The question was what biaxial strain in the (100) plane brings the strain normal to the plane of SnPbTeSe (P2_1/m) to −0.6 %, give or take 0.2 %. I searched for the answer with LDA in CP2K 2026.2. Of all the settings, only -2.4, -1.2, +1.2 and +2.4 % are open to me for runs.

I began with +2.4 %, which gave −1.4 %.

The value so far was too low. Since a crystal that is stretched in a plane usually gets thinner across it, I knew which side to go to, and the next run at +1.2 % gave −0.7 %. This is close enough to −0.6 %, and the search ended with that run.